The longitudinal speed of sound of 13 crystals that contain phosphorus is not yet known. One with 5.2 km/s, within 0.2 km/s, is wanted. They are calculated one at a time with r2SCAN in VASP. The mean atomic mass of each candidate is already known:

```
candidate    structure  mean atomic mass (u)
Ga3SbAsP          P3m1                 72.80
Mo3PC2             R32                 57.14
GaIn2SbP2         P3m1                 80.51
GaIn2Bi2P        I-4m2                124.72
B2AsP            P-4m2                 31.88
RbMg4As2P       P4/mmm                 45.44
B4BiP3            Amm2                 43.14
In2CdSnAs3P         Cm                 89.56
GaPd5P          P4/mmm                 90.40
In4Sb3P          P-4m2                106.94
Ga4As3P           Amm2                 66.83
Zr2PC           P4/mmm                 56.36
Mg2SiGeP4          I-4                 34.15
```

In crystals that contain phosphorus, mean atomic mass and longitudinal speed of sound mostly move in opposite directions, according to earlier results. So a higher mean atomic mass points to a lower longitudinal speed of sound. This guides the choice. The search starts with B2AsP. The result is 9.3 km/s. The value is too high. So the next pick is GaPd5P, whose mean atomic mass is higher, at 90.40 u. It gives 5.2 km/s. This is the crystal sought. The search took two runs.